The question addressed here is what pressure gives Ni3B (Pnma) a lattice parameter c of 4.410 Å, allowing a deviation of 0.001 Å. It is answered by calculations with optB88-vdW in SIESTA 5.4.2. Calculations are available only at 0, 3, 6 and 12 GPa.

The value obtained at 0 GPa, the starting point, is 4.414 Å. The result up to this point is too high. Given that pressure usually shortens the lattice parameters, the setting 3 GPa is taken next, and it gives 4.408 Å. The results for 0 GPa and 3 GPa, which are neighbours among the available settings, lie on opposite sides of 4.410 Å, and neither is within the tolerance. The closest result is that of 3 GPa, namely 4.408 Å. Drawing a straight line between the two results, the target is met at about 2.0 GPa.